We run SIESTA with PW91 on Hf4CN2 (Cmme) and change the pressure until the lattice parameter c lands on 6.3979 Å, within 0.0080 Å. The settings we can actually compute are 0, 2.5, 5 and 10 GPa, and that is the full list.

Running first at 10 GPa, we get 6.3820 Å. Right now we are too low. Here the physics helps: pressure usually shortens the lattice parameters. That points us to 5 GPa, which gives 6.4240 Å. No setting does the job. The neighbours 5 GPa and 10 GPa bracket 6.3979 Å, but both miss the tolerance. Of the two, 10 GPa gets nearest, with 6.3820 Å. Interpolating linearly between them, we would hit 6.3979 Å at about 8.1 GPa.